## A search of films that contain sulfur by electron affinity

Among 11 films that contain sulfur, I searched for one with an electron affinity of 4.156 eV, within 0.060 eV. The calculations used PBE+D3 in SIESTA, one candidate per run. I looked up the mean nearest-neighbour distance for each candidate in earlier calculations. The table below lists them.

| candidate | crystal structure | film | mean nearest-neighbour distance (Å) |
|---|---|---|---|
| CdS(110) | zinc blende | 10.3 Å | 2.52 |
| BaSnS2(010) | P2_1/c | 18.0 Å | 2.75 |
| Zn5Se3S2(110) | – | 10 Å, S at the surface | 2.38 |
| CdHgSeS(11-20) | R3m | 6.4 Å | 2.56 |
| BaAg2S2(11-20) | P-3m1 | 8.8 Å | 2.66 |
| CdSO4(100) | Pmn2_1 | 13.2 Å | 1.64 |
| Al2S3(10-11) | R-3c | 7.5 Å | 2.36 |
| NaBiS2(11-20) | R-3m | 8.0 Å | 2.67 |
| CdHgTeS(11-20) | R3m | 4.4 Å | 2.59 |
| Zn3Te2S(10-10) | – | 11 Å, S at the surface | 2.48 |
| Cd4SeS3(010) | Cm | 4.2 Å | 2.51 |

For films that contain sulfur, earlier results link the two properties in opposite directions. Those with a larger mean nearest-neighbour distance mostly have a smaller electron affinity. I picked candidates on that basis. I started with Zn3Te2S(10-10), which gives 3.715 eV. The value is too low. Next came Zn5Se3S2(110), with a smaller mean nearest-neighbour distance of 2.38 Å. That gives 3.777 eV. A straight line through the last two results puts the target at a mean nearest-neighbour distance of about 1.77 Å. CdSO4(100) comes nearest among those left, at 1.64 Å. It gives 4.806 eV. Too high, so I picked Al2S3(10-11), whose mean nearest-neighbour distance is larger at 2.36 Å. Its result is 4.144 eV. So this is the crystal that meets 4.156 eV.